The task is to find the pressure at which Zn4TeSe3 (P-43m) has a band gap of 1.22 eV, within 0.03 eV. Each trial is a PBE calculation in VASP 6.6.1. We are restricted to the settings 0, 2, 4 and 8 GPa, since runs are possible at these and at no others.

Starting at 0 GPa, the result is 0.95 eV.

With the first run made at a limit of the range and its value too low, settings on only one side are left for consideration. 4 GPa is selected next. The result is 1.14 eV.

Since the last step helped without reaching the target, we carry on to 8 GPa and find 1.28 eV.

The search therefore ends without a setting that satisfies the tolerance. Settings 4 GPa and 8 GPa are neighbours and their results bracket 1.22 eV, yet both miss it by too much. The best we can offer is 8 GPa, with 1.28 eV, and a linear estimate puts the target at about 6.3 GPa.

The runs described above are listed in the table below, in the order in which they were carried out.

```
pressure (GPa)  band gap (eV)
0                        0.95
4                        1.14
8                        1.28
```